# Searching crystals that contain tin for a target maximum zone-centre phonon frequency without LO shift

We look for a crystal with a maximum zone-centre phonon frequency without LO shift of 132.28 cm⁻¹, allowing 20.00 cm⁻¹, among 11 crystals that contain tin. One candidate at a time is calculated with MACE-MPA-0 in MACE. For each candidate, the bulk modulus is already known from previous calculations:

\begin{tabular}{lrr}
\hline
candidate & structure & bulk modulus (GPa) \\
\hline
Mg2Sn2SeS3 & Pm & 57.83 \\
NaSrSn2O6 & Cmmm & 104.93 \\
In7Cu4Sn & P-43m & 55.28 \\
CuSnO2 & Pm & 79.33 \\
Cu3Pd3Sn2 & P-6m2 & 113.75 \\
Ge2SnPb & R3m & 36.58 \\
KLuSn2O6 & P4/mmm & 151.56 \\
Zr10AlSnPb6 & P-31m & 107.96 \\
GeSn2C & P-4m2 & 77.58 \\
ZnAg2SnO4 & C2/m & 105.71 \\
NiSnSb & half-Heusler & 81.44 \\
\hline
\end{tabular}

Within crystals that contain tin, the maximum zone-centre phonon frequency without LO shift has mostly been higher where the bulk modulus is higher, according to earlier results. This rule, limited to crystals that contain tin, steers the choice of candidates. The first candidate is KLuSn2O6, with a maximum zone-centre phonon frequency without LO shift of 773.91 cm⁻¹. Since the result lies above the target, we turn to a crystal with a lower bulk modulus. This is In7Cu4Sn, at 55.28 GPa, and it gives 139.27 cm⁻¹. The result for In7Cu4Sn, 139.27 cm⁻¹, meets the target. In total the search needed two runs.